## Biaxial strain in the (0001) plane as a control on the band gap of NaLiNb2O6 (R3)

Using mBJ in VASP, we look for the biaxial strain in the (0001) plane that brings the band gap of NaLiNb2O6 (R3) to 3.832 eV, within 0.008 eV. PBEsol supplies the relaxed structures on which these calculations rest. We restrict the search to 0, +1.2, +2.4 and +3.6 %, since these are the only settings at which a run is possible.

We start with +2.4 % and obtain 3.785 eV. We fall short of the target, but one point does not tell us which way to move. A second run at +1.2 % gives 3.837 eV. The result matches 3.832 eV within the tolerance, which ends the search. Exactly 3.832 eV corresponds, by interpolation between the runs, to about +1.32 %.